Calculations with PET-MAD-S 1.6 in UPET are used to search 10 crystals with the half-Heusler structure for one whose lattice parameter a comes to 4.88 Å, allowing a deviation of 0.07 Å, with one candidate calculated at a time.

The mean atomic mass of each candidate is already known and is listed in the table below.

```
candidate  mean atomic mass (u)
InAuPd                   139.40
ZrRuTe                   106.63
LiZnN                     28.78
InIrBi                   172.01
ZrNiSn                    89.54
ScHgGe                   106.06
ZnHF                      28.46
KInSn                     90.88
ScTlGe                   107.32
HfRuTe                   135.72
```

Previous results for crystals with the half-Heusler structure suggest a common trend: where the mean atomic mass is higher, the lattice parameter a is mostly larger as well, and the search draws on this.

The first candidate is ZrNiSn, and its lattice parameter a is calculated to be 6.11 Å.

With the value too high, the next choice is ZnHF, which has a lower mean atomic mass of 28.46 u and gives 4.88 Å.

This crystal thus meets the target of 4.88 Å, which concludes the search.